### Finding the biaxial strain in the (100) plane that gives Sc2TeS2 (Immm) a chosen minimum direct gap

We want to find the biaxial strain in the (100) plane at which Sc2TeS2 (Immm) has a minimum direct gap of 2.066 eV, with a tolerance of 0.006 eV. To do this, we run HSE06 calculations in VASP at several settings. The structures themselves come from an earlier relaxation with r2SCAN, not from the method used for the properties. The calculations can only be run at the following settings: 0, +1.5, +3 and +4.5 %.

The first run, at 0 %, gives 2.195 eV. We started at the edge of the range of settings. That result was too high, which left only the settings on one side as candidates. Of these, +3 % came next, with a result of 2.156 eV. That was a step the right way, yet too small. The next run is further on, at +4.5 %, and it yields 2.066 eV. That is close enough to the target of 2.066 eV, and no further runs were needed. In total the search took three runs.